**A search over crystals that contain sulfur for a set density**

The task is to find, among 10 crystals that contain sulfur, a crystal whose density is 4.248 g/cm³. A deviation of 0.100 g/cm³ is allowed. The calculations use PBEsol in the unnamed plane-wave code, one crystal after another. The mean atomic mass is known in advance for each crystal. Here are the values.

| candidate | structure | mean atomic mass (u) |
|---|---|---|
| TaInSe2S2 | P2_1/c | 86.3 |
| Zn2AlAgSe3S | Cm | 66.8 |
| Mg2InCuS4 | I-42m | 44.4 |
| AlCuSeS | I2_12_12_1 | 50.4 |
| LaNbS4 | C2/c | 60.0 |
| MgS | P6_3mc | 28.2 |
| ZnGaCuS3 | Cm | 49.1 |
| Nb2SeS | P-6m2 | 74.2 |
| Mg3ZnSe2S2 | C2 | 45.0 |
| Ge4TeS3 | R-3m | 64.3 |

Earlier results for crystals that contain sulfur show that those with a higher mean atomic mass mostly have a higher density. We use this to choose the next candidate. The search begins with TaInSe2S2, which gives 6.778 g/cm³. The value exceeds the target. Next is LaNbS4, with a lower mean atomic mass, namely 60.0 u. The calculation gives 4.403 g/cm³. We are too high. A crystal with a lower mean atomic mass should help. AlCuSeS has 50.4 u and gives 4.272 g/cm³. So this is the crystal we wanted. The search took three runs.